The question addressed here is which of 9 crystals that contain tellurium has an effective electron mass of 1.00 mₑ, within 0.02 mₑ. The effective electron mass is calculated for one candidate at a time with r2SCAN+D3(BJ) in VASP. The band gaps of the candidates are known from previous calculations and are given below.

| candidate | band gap (eV) |
|---|---|
| In2TeSe (P-6m2) | 0.400 |
| GaBiTeSe2 (R3m) | 0.357 |
| TeO2 (P4_12_12) | 3.436 |
| TeCl2 (rutile) | 1.112 |
| W3MoTe2S6 (Pm) | 0.738 |
| Ga6In2Te3Se5 (P3m1) | 0.852 |
| Si2Sb2TeS5 (P1) | 1.088 |
| BiSbTeSe2 (P2/m) | 0.704 |
| BiTeCl (P6_3mc) | 1.515 |

Earlier results for crystals that contain tellurium show that those with a larger band gap mostly have a larger effective electron mass, and this tendency guides the choice of candidates. The first calculation concerns Ga6In2Te3Se5 and yields an effective electron mass of 0.13 mₑ. The value lies below the target. The next candidate is therefore BiTeCl, with a larger band gap of 1.515 eV, and its calculation yields 0.22 mₑ. As the result is too low, TeO2 is chosen next, its band gap of 3.436 eV being larger. It produces 1.00 mₑ. The result matches the target of 1.00 mₑ, so this crystal is the one sought, found after three runs.